Identification of a crystal with a target volume per atom among crystals of space group P-42_1m

Which of the 8 crystals of space group P-42_1m has a volume per atom of 19.799 Å³? A result within 0.400 Å³ is accepted, and the volume per atom is obtained for each candidate separately from LDA calculations in VASP 6.6.1.

Below, each candidate is listed together with its known mean atomic mass.

```
candidate  mean atomic mass (u)
NbMoO4                     42.1
SiGeO4                     27.5
SnSiO4                     35.1
HfTiO4                     48.4
TaMoO4                     56.8
NaAg2PS4                   49.7
NaGe5                      64.4
WO3                        58.0
```

Earlier results for crystals of space group P-42_1m show a tendency for a higher mean atomic mass to go with a larger volume per atom, and this tendency guides the search. SiGeO4 is calculated first. The result is 8.436 Å³. As the result is too low, WO3 is taken next, its mean atomic mass of 58.0 u being higher. The calculation gives 13.699 Å³. Since the result falls short of the target, the next candidate should have a higher mean atomic mass. NaGe5 is chosen (64.4 u), and 20.059 Å³ is obtained. This result is within the tolerance of the target, so the search among the crystals is complete.